Target: a band gap of 0.5 eV, within 0.1 eV, for one of 8 crystals of space group C2/c. Calculations are done one at a time with PBE in VASP. Listed below is the mean atomic mass of every candidate, known in advance.

| candidate | mean atomic mass (u) |
|---|---|
| LiAuO2 | 59 |
| InAuS3 | 82 |
| RhRu2 | 102 |
| Na2PbO2 | 57 |
| Ni4B3 | 38 |
| CoNiRuGe6 | 73 |
| ZnH2SeO5 | 25 |
| SiGe | 50 |

Guide for the choice: in earlier results for crystals of space group C2/c, a higher mean atomic mass mostly comes with a smaller band gap. For Na2PbO2, taken first, the band gap is 1.9 eV. To bring the value down, InAuS3 is chosen (mean atomic mass 82 u, higher). Result: 0.5 eV. The value for InAuS3, 0.5 eV, meets the target.